Calculations with PET-OMat-S in UPET are used to track down the pressure at which the lattice parameter a of Hf5MoC4 (P-3m1) comes to 3.246 Å, allowing a margin of 0.002 Å. Runs are available at 0, 2, 4, 6 and 8 GPa and at no other settings.

To begin with, a run at 8 GPa gives 3.209 Å. It is known that pressure usually shortens the lattice parameters. Since the value found so far is too low, the search shifts accordingly to 6 GPa, where the result is 3.220 Å. On a linear estimate, the target lies at about 1.3 GPa. The nearest setting that can be used is 2 GPa, and it gives 3.245 Å. This result is close enough to the target of 3.246 Å, and the search stops.